## Which of the crystals that contain zirconium has the wanted density

There are 13 crystals that contain zirconium to choose from, and the goal is a density of 8.395 g/cm³ within 0.200 g/cm³. Candidates are calculated in turn with BLYP in SIESTA.

Every candidate has a known mean atomic mass, shown in the following table.

```
candidate         structure  mean atomic mass (u)
ZrRuC                 P-62m                 68.10
ZrTiW2C4               C2/m                 69.35
BaCaZr2O6            P4/mmm                 45.59
Zr4SeS7                 R3m                 55.69
PbZrO3     cubic perovskite                 69.28
Zr4HfNbN6                Cm                 60.03
Sr2ZrNbO6            P4/mmm                 45.54
ZrN               rock salt                 52.62
ZrHfPb2O6              P4mm                 78.01
Zr2InNi2             P4/mbm                 82.93
SrZrO3               I4/mcm                 45.37
ZrIr              CsCl type                141.72
ZrNb2N3                Immm                 53.18
```

The choice follows a trend seen in earlier results for crystals that contain zirconium: those with a higher mean atomic mass mostly have a higher density as well. For ZrTiW2C4, the first candidate, the result is 10.059 g/cm³. That is too high, so the next pick has a lower mean atomic mass: ZrN, with 52.62 u. It gives 6.923 g/cm³. Drawing a straight line through the last two results gives a mean atomic mass of roughly 60.47 u. The closest remaining match is Zr4HfNbN6 at 60.03 u, with a result of 8.088 g/cm³. From the last two results, the linear estimate is a mean atomic mass of about 61.98 u. Among those left, ZrRuC is nearest with 68.10 u. It gives 8.451 g/cm³. That result is within the tolerance of the target, so this is the crystal the search was after.